Goal: among 13 crystals that contain gallium, one with a band gap of 3.4 eV, within 0.1 eV. I run PBEsol in VASP 6.6.1 on the candidates one after the other. Earlier calculations give the following mean nearest-neighbour distances for the candidates:

```
candidate           mean nearest-neighbour distance (Å)
Sr2GaSbO6 (P4/mcc)                                 2.10
AlGaIn4Sb6 (P3m1)                                  2.74
GaInSbAs (Pm)                                      2.56
TiAlGa (I4_1md)                                    2.67
ZnGaNi2 (P4/mmm)                                   2.47
ScAl3Ga4N8 (Pm)                                    1.92
GaBiTeO6 (P312)                                    2.00
Ga2In2SiO8 (C2/m)                                  1.85
SrHfGa2O6 (R32)                                    2.00
AlGaTlSb3 (P3m1)                                   2.69
Ca2LiGa (Heusler)                                  3.20
AlGaAg2Se2S2 (P-4)                                 2.38
CaGaGeH (P3m1)                                     2.08
```

For crystals that contain gallium, earlier results suggest that when the mean nearest-neighbour distance is larger, the band gap is mostly smaller. That guides my next pick. Starting with Ca2LiGa, I get a band gap of 0.0 eV. Below target. Next candidate: SrHfGa2O6, mean nearest-neighbour distance 2.00 Å, which is smaller. It gives 3.3 eV. Good enough: this crystal meets the target, and it took two runs.